Finding the thickness of a film with (100) faces that gives W2MoSi6 (C2/m) a chosen mean nearest-neighbour distance

At which thickness of a film with (100) faces does the mean nearest-neighbour distance of W2MoSi6 (C2/m) reach 2.574 Å, to within 0.003 Å? We answer this with PBE calculations in GPAW. Runs are possible only at the following settings: 3.9, 7.9, 11.8 and 15.7 Å.

The search begins with a run at 3.9 Å, which gives 2.523 Å. Starting from an extreme setting gave a value that is too low. That leaves settings on one side only, and the next run, with 7.9 Å, gives 2.557 Å. The last step went the right way but not far enough, so we go further, to 11.8 Å. It gives 2.573 Å. That is close enough to the target of 2.574 Å, and the search stops.